## Finding the pressure that gives MoSnO5 (Amm2) a target lattice parameter a

At which pressure does the lattice parameter a of MoSnO5 (Amm2) come to 3.73 Å, within 0.01 Å? To answer this, r2SCAN+D3(BJ) calculations are run in the unnamed plane-wave code at several settings. Only the settings 0, 5, 10 and 15 GPa can be computed.

Starting at 0 GPa, the calculation returns 3.79 Å. A result that is too high can be corrected with a known relation, namely that pressure usually shortens the lattice parameters. Following it, the search continues at 10 GPa, which gives 3.75 Å. From the last two runs, a linear estimate puts the target at about 15.0 GPa. The run is made at 15 GPa, the nearest available setting, and gives 3.73 Å. With this result inside the tolerance, the workflow stops, having used three runs in total.